Which pressure brings GeO (P4/nmm) to the wanted lattice parameter a

Here is how I looked for the pressure that brings the lattice parameter a of GeO (P4/nmm) to 3.5194 Å, within 0.0009 Å. All runs used LDA in GPAW. Runs are possible at 0, 0.5, 1 and 1.5 GPa and at no setting in between.

At 0 GPa, the first result was 3.5303 Å. With the current value too high, and given that pressure usually shortens the lattice parameters, the sensible next step was 0.5 GPa. It produced 3.5259 Å. Moving further in the same direction, to 1 GPa, gave 3.5212 Å. The step was in the right direction but too short, so the next run was at 1.5 GPa, giving 3.5168 Å. Neither of the adjacent settings 1 GPa and 1.5 GPa gets within the tolerance, although 3.5194 Å lies between what they give. The best of them is 1 GPa, with 3.5212 Å. By linear interpolation the target would be reached at about 1.20 GPa, which is not one of the available settings.